# Target transverse speed of sound in crystals of three elements

We calculate the transverse speed of sound of 14 crystals of three elements one after the other with PET-OMAD-S in UPET, until a value lies within 0.1 km/s of 1.7 km/s. The mean atomic mass of each candidate is already known and listed below.

| candidate | mean atomic mass (u) |
|---|---|
| In2SbP3 (P-6m2) | 74 |
| Sc2SeS (P4/mmm) | 50 |
| MgPtPb (Imma) | 142 |
| Mg6BiSb3 (Cm) | 72 |
| Ti2CuAg (P4/mmm) | 67 |
| GaAl3As4 (P-43m) | 56 |
| MgNiO3 (R-3) | 26 |
| TiNb2C3 (Immm) | 45 |
| HfTaSi (Fmmm) | 129 |
| ScPb3Se4 (Pm-3m) | 123 |
| Mg3ZnSe4 (P3m1) | 57 |
| AlSn2N (P6_3/mmc) | 70 |
| MgHgSe2 (R3m) | 96 |
| NbAlCu2 (Heusler) | 62 |

Earlier results show a trend for crystals of three elements. Those whose mean atomic mass is higher mostly have a lower transverse speed of sound, and this guides the selection.

For Sc2SeS, the first candidate, the transverse speed of sound comes out at 3.3 km/s.

That is too high, so a crystal with a higher mean atomic mass comes next: ScPb3Se4, with a mean atomic mass of 123 u. It gives 1.7 km/s.

The search therefore ends: this is the crystal sought.